Among 12 crystals of space group I-42d, one is sought whose minimum optical phonon frequency equals 84 cm⁻¹ to within 2 cm⁻¹. Calculations with PET-MAD-S 1.6 in UPET are made for a single candidate at a time. The volume per atom of each candidate is known from earlier calculations and is listed below.

| candidate | volume per atom (Å³) |
|---|---|
| CuSbN2 | 13.218 |
| CdSiAs2 | 23.973 |
| ScCuTe2 | 30.340 |
| Hf2SiN4 | 12.183 |
| ZnSnP2 | 22.674 |
| ZnSnSb2 | 31.420 |
| AgGaS2 | 21.545 |
| Cu2TeS | 20.759 |
| NaGaS2 | 22.766 |
| AgPN2 | 11.076 |
| Zr2SiN4 | 12.577 |
| ZnSnAs2 | 25.311 |

Earlier results for crystals of space group I-42d show that those with a larger volume per atom mostly have a lower minimum optical phonon frequency, and this guides the choice of candidates. Starting with ScCuTe2 gives a minimum optical phonon frequency of 45 cm⁻¹. The result lies below the target. The next choice, Cu2TeS, has a smaller volume per atom of 20.759 Å³ and gives 69 cm⁻¹. A straight line through the two most recent results gives an estimated volume per atom of 14.771 Å³ for the target. CuSbN2, whose volume per atom of 13.218 Å³ is the nearest available, gives 69 cm⁻¹. With the value below the target, a candidate with a smaller volume per atom is needed, and AgPN2 (11.076 Å³) gives 85 cm⁻¹. This crystal is therefore the one being looked for.